Which of 12 crystals that contain lutetium has a mean nearest-neighbour distance of 2.10 Å, within 0.02 Å? To find out, the mean nearest-neighbour distance was calculated for one candidate after another with MACE-MPA-0+D3(BJ) in MACE 0.3.16. The following table lists the known mean atomic mass of each candidate.

```
candidate  structure  mean atomic mass (u)
LuYAl2O6       I-42m                    41
Lu2GaInO6      P-6m2                    63
LuTaO4          Imm2                    70
Lu2GaBiO6      P-6m2                    72
LuYSc2O6       I-42m                    45
LaLuO3          C2/m                    72
Lu2TaNbO8         P2                    63
LuNbSi2O8      I-4m2                    38
LuTaSi2O8        I-4                    45
LuYO3           P3m1                    62
LuAlGa2O6         R3                    44
LuTaO4         I-4m2                    70
```

The choice of candidates was guided by earlier results for crystals that contain lutetium, in which a higher mean atomic mass is mostly accompanied by a larger mean nearest-neighbour distance. I began with LuYAl2O6, which gives 1.95 Å. The value is below the target, so the next candidate has a higher mean atomic mass. This is LuYSc2O6 (45 u), which gives 2.09 Å. This lies close enough to the target of 2.10 Å, so the search ended with this crystal after two runs.